Calculations with PBEsol in VASP 6.6.1 were used to locate the pressure at which the lattice parameter a of CaS (rock salt) came to 5.580 Å, within 0.005 Å. Only the settings 0, 1, 2, 3 and 4 GPa were available for the calculations.

We started at 0 GPa and obtained 5.639 Å. The value obtained so far was too high. Since pressure usually shortens the lattice parameters, the search moved to 2 GPa, which gave 5.582 Å. The target was met at 2 GPa, with 5.582 Å, after two runs.